The task: find which of 13 hafnium-doped crystals reaches a gap between filled and empty levels of 2.4 eV, within 0.1 eV, calculating one candidate at a time with PBEsol in VASP.

Known values of distance to the site's neighbours from earlier calculations:

| candidate | crystal structure | defect | mean distance to neighbours (Å) |
|---|---|---|---|
| YAlO3 | R32 | Hf-doped, cell of 40 atoms | 2.1302 |
| Li2TaSbO6 | R3 | Hf-doped, cell of 40 atoms | 2.0558 |
| RbYO2 | R-3m | Hf-doped, cell of 28 atoms | 2.1310 |
| ZrSiC2 | R3m | Hf-doped, cell of 28 atoms | 2.1261 |
| BaSrZrTiO6 | I-4 | Hf-doped, cell of 40 atoms | 2.0710 |
| ScNbSi2O8 | I-4m2 | Hf-doped, cell of 48 atoms | 2.1778 |
| Zr3SiO8 | P-43m | Hf-doped, cell of 48 atoms | 1.9782 |
| ScAlO3 | Pnma | Hf-doped, cell of 40 atoms | 2.2260 |
| TiWO5 | Pmc2_1 | Hf-doped, cell of 28 atoms | 2.0120 |
| BaZrO3 | cubic perovskite | Hf-doped, cell of 40 atoms | 2.0810 |
| ScTaO4 | Cmmm | Hf-doped, −3% biaxial strain in the (100) plane, cell of 24 atoms | 2.0360 |
| ScAl2GaN4 | Pm | Hf-doped, +3% biaxial strain in the (010) plane, cell of 32 atoms | 2.0641 |
| Si3N4 | I-43d | Hf-doped, cell of 28 atoms | 2.0133 |

The choice is guided by earlier results for hafnium-doped crystals: where the distance to the site's neighbours is larger, values of gap between filled and empty levels are mostly lower.

1. The search starts with Hf-doped ScAl2GaN4: 0.0 eV.
2. Too low. Moving to a smaller distance to the site's neighbours, the next candidate is Hf-doped Zr3SiO8 (1.9782 Å), which yields 4.0 eV.
3. A straight line through the last two results puts the target at a distance to the site's neighbours of about 2.0126 Å. Of the crystals left, Hf-doped TiWO5 comes nearest (2.0120 Å), and it gives 2.4 eV.

That meets the target of 2.4 eV, and the search stops after three runs.